Locating the strain along [11-20] under uniaxial stress at which YB2 (P6/mmm) reaches a set volume per atom

For YB2 (P6/mmm), we look for the strain along [11-20] under uniaxial stress at which the volume per atom equals 11.75 Å³ to within 0.01 Å³. Each run uses LDA in VASP 6.6.1. The setting can take the values -1, 0, +1 and +2 %, and runs at intermediate settings are not possible.

The first run, at −1 %, gives 11.51 Å³. So far the result is too low. It is known that stretching a crystal usually gives it more volume. This points to +1 % as the next setting, which yields 11.67 Å³.

The straight line through the last two results meets the target at roughly +2.0 %. Running at the nearest setting, +2 %, gives 11.75 Å³. That meets the target of 11.75 Å³ within the tolerance. The search ends after three runs.

Table of runs to date, in the order performed:

```
strain (%),volume per atom (Å³)
-1,11.51
1,11.67
2,11.75
```